Our question is at what biaxial strain in the (0001) plane the minimum direct gap of GaN (wurtzite) reaches 1.881 eV, allowing a tolerance of 0.010 eV. To answer it, we run calculations with PBEsol in the unnamed plane-wave code. Only -2, -1, 0, +1 and +2 % are available as settings for the runs, and any answer must be chosen from among them.

The first run is made at −2 % and gives a value of 1.935 eV.

Since the first run sat at the edge of the available settings and its value was too high, all remaining candidates lie on one side. Of these, 0 % comes next, and it gives 1.875 eV. The result lies within the tolerance, which means the search is finished. Reaching 1.881 eV took two runs.